### Determination of the pressure at which Lu2ScAlO6 (I4/m) attains a specified minimum direct gap

A value of the pressure is sought for which Lu2ScAlO6 (I4/m) has a minimum direct gap of 3.574 eV, within 0.005 eV. The minimum direct gap is calculated with PBE using CP2K. The crystal structures were relaxed beforehand with r2SCAN. Runs are limited to the following settings: 0, 4, 8 and 16 GPa.

The search is begun at 0 GPa, where 3.666 eV is found. At the outermost setting used in the first run, the value came out too high, which leaves only the settings on one side. Of these, 8 GPa is taken next and gives 3.616 eV.

From a straight line through the two latest points, the target is expected at about 14.7 GPa. A run at 16 GPa, the nearest possible setting, gives 3.571 eV. The tolerance is met, and no further runs are needed. In all, three runs were made.